Solution sheet: longitudinal speed of sound of crystals of space group Cmcm

Among 12 crystals of space group Cmcm, which one has a longitudinal speed of sound of 3.4 km/s, within 0.1 km/s? Calculations with PBEsol in GPAW check one candidate at a time. Earlier calculations give the mean nearest-neighbour distance of each candidate. The table lists them.

\begin{tabular}{lr}
\hline
candidate & mean nearest-neighbour distance (Å) \\
\hline
MgZnHF3 & 1.86 \\
LiAgS & 2.39 \\
Al3Sb2As & 2.69 \\
K2AgAs & 2.95 \\
SnSbClO2 & 2.38 \\
CsSrCl3 & 2.97 \\
BiCN2F & 1.68 \\
K2AuAs & 2.92 \\
K2NiAs2 & 2.71 \\
CuAgS & 2.30 \\
MgTeO4 & 1.86 \\
Si & 2.34 \\
\hline
\end{tabular}

Earlier results for crystals of space group Cmcm help here. In these, the longitudinal speed of sound is mostly lower when the mean nearest-neighbour distance is larger.

Start with Al3Sb2As. The result is 4.4 km/s. That is too high. So a crystal with a larger mean nearest-neighbour distance is next: CsSrCl3, with 2.97 Å. It gives 3.0 km/s. The last two results give a straight line. The target lies at a mean nearest-neighbour distance of about 2.89 Å. Of the candidates left, K2AuAs is closest (2.92 Å). It gives 2.7 km/s. The result for K2AuAs moved away from the target. This goes against the rule of thumb. So the mean nearest-neighbour distance is not all that counts. The search goes on. Since the value is too low, we look for a smaller mean nearest-neighbour distance. K2NiAs2 has 2.71 Å. It gives 3.3 km/s. The result meets 3.4 km/s. This is the crystal we sought, found after four runs.